### Finding the share of W replaced by Hf that gives W3MoN4 (Pmn2_1) a set formation energy

We calculate the formation energy of W3MoN4 (Pmn2_1) with LDA in the unnamed code at several values of the share of W replaced by Hf until it equals -1.0752 eV/atom within 0.0400 eV/atom. Runs are possible only at 0, 33.3, 50, 83.3 and 100 %.

A first run at 33.3 % yields -0.9872 eV/atom.

Too high, so a probe at 0 % follows and gives -0.5564 eV/atom.

The last step led away from the target. The other side, at 83.3 %, gives -1.4808 eV/atom.

Drawing a straight line through the last two results gives roughly 47 %. The closest setting, 50 %, yields -1.1902 eV/atom.

Between neighbouring settings 33.3 % and 50 % the result passes -1.0752 eV/atom without coming within the tolerance. Best: 33.3 %, -0.9872 eV/atom. Interpolated estimate: about 41 %.